Find the biaxial strain in the (0001) plane at which In4TeSe2S (R3m) has a mean nearest-neighbour distance of 2.669 Å, within 0.001 Å. The runs use MACE-MPA-0+D3(BJ) in MACE. We may compute the crystal at -2.25, -1.5, -0.75 and 0 % and at no other setting.

Run 1, at 0 %, gives 2.676 Å. The value is too high. We know that stretching a crystal usually moves its atoms apart, so -1.5 % is the setting to try, and it yields 2.663 Å. A straight line through the last two runs reaches the target at about -0.81 %. The nearest available setting is -0.75 %, which gives 2.669 Å. The result meets the target 2.669 Å within the tolerance, so no further run is needed.